## Identification of a crystal with a specified volume per atom among crystals with the Heusler structure that contain copper

Among 13 crystals with the Heusler structure that contain copper, one with a volume per atom of 12.607 Å³, within 0.200 Å³, is sought. The volume per atom is calculated for one candidate at a time at the PBE level with GPAW. Known values of the mean atomic mass are given for all candidates in the following table.

<table>
<tr><th>candidate</th><th>mean atomic mass (u)</th></tr>
<tr><td>Al2CuAg</td><td>56.3</td></tr>
<tr><td>Li2CuSb</td><td>49.8</td></tr>
<tr><td>Li2CuBi</td><td>71.6</td></tr>
<tr><td>AlCu2Ag</td><td>65.5</td></tr>
<tr><td>Li2CuP</td><td>27.1</td></tr>
<tr><td>Y2CuAu</td><td>109.6</td></tr>
<tr><td>NiCu2Sn</td><td>76.1</td></tr>
<tr><td>Li2CuAs</td><td>38.1</td></tr>
<tr><td>CuAg2Sn</td><td>99.5</td></tr>
<tr><td>Cu2AgSn</td><td>88.4</td></tr>
<tr><td>AlCu2Ru</td><td>63.8</td></tr>
<tr><td>ZrAlCu2</td><td>61.3</td></tr>
<tr><td>Al2CoCu</td><td>44.1</td></tr>
</table>

The choice of candidates is guided by earlier results for crystals with the Heusler structure that contain copper, in which those with a higher mean atomic mass mostly show a larger volume per atom.

The first candidate, Cu2AgSn, yields a volume per atom of 16.259 Å³.

The result lies above the target, and the next candidate is therefore Al2CuAg, whose mean atomic mass is lower at 56.3 u. A value of 15.230 Å³ is obtained.

The value exceeds the target, so a candidate with a lower mean atomic mass is chosen. For Li2CuAs (38.1 u), 13.841 Å³ is obtained.

As the result is too high, Li2CuP is calculated next, its mean atomic mass of 27.1 u being lower. It yields 12.683 Å³.

With this value, the target of 12.607 Å³ is reached, and this crystal was taken as the answer after four runs.